## Target band gap: a search across crystals of four elements

To find which of 13 crystals of four elements has a band gap of 3.0 eV within 0.2 eV, I calculated the candidates one by one with r2SCAN+D3(BJ) in GPAW. Prior to these calculations, the crystal structures were relaxed with r2SCAN.

I used the already known mean atomic masses of the candidates, collected in the following table.

```
candidate           mean atomic mass (u)
Si3Ge2SnN8 (Pm)                       33
CaHClO (P6_3mc)                       23
Si2GeSnO8 (C2)                        31
AlGaPN (P3m1)                         35
Si2GePbO8 (C2)                        39
MgCdSi2As4 (I-4)                      62
Mg2Si2GeO8 (C2/m)                     23
K2SrC2O6 (R-3m)                       26
GaInSbP (P4mm)                        84
CsRbCu2S4 (C2/m)                      59
AlGa5Sb2As4 (P1)                      77
CdCu2GeSe4 (I-42m)                    79
Li2MgSnS4 (Pc)                        36
```

Earlier results for crystals of four elements show that those with a higher mean atomic mass mostly have a smaller band gap. I used this to guide the choice of the next candidate.

The first candidate is AlGa5Sb2As4, whose band gap comes out as 0.8 eV. The value is below the target. Moving to a lower mean atomic mass, I calculated CsRbCu2S4, whose mean atomic mass is 59 u, and found 1.1 eV. To raise the result, I turned to Si2GePbO8, which has a lower mean atomic mass of 39 u. Its result is 2.5 eV. Since the result falls short of the target, the next candidate has a lower mean atomic mass. I took Si3Ge2SnN8 (33 u) and obtained 3.1 eV. This crystal is therefore the one I was looking for.